The aim here is to find the share of In replaced by Ga at which the longitudinal speed of sound of ScIn3O6 (R3) reaches 6.0 km/s, to within 0.1 km/s. This was done with calculations using SevenNet-0 in SevenNet. Only a fixed set of settings was available for the calculations, namely 0, 33.3, 66.7 and 100 %, so the answer has to be one of these.

A first run was made at 66.7 %, and the result is 6.5 km/s. As the value is too high and the right direction is not yet known, the next run was at 100 %. It gives 7.2 km/s. The last two runs, joined by a straight line, point to about 43 %. At 33.3 %, the closest setting to that, the value is 6.3 km/s. A straight line through the last two runs reaches the target at about 11 %. The nearest available setting is 0 %, which gives 6.1 km/s. This is within the tolerance, so the search ended here.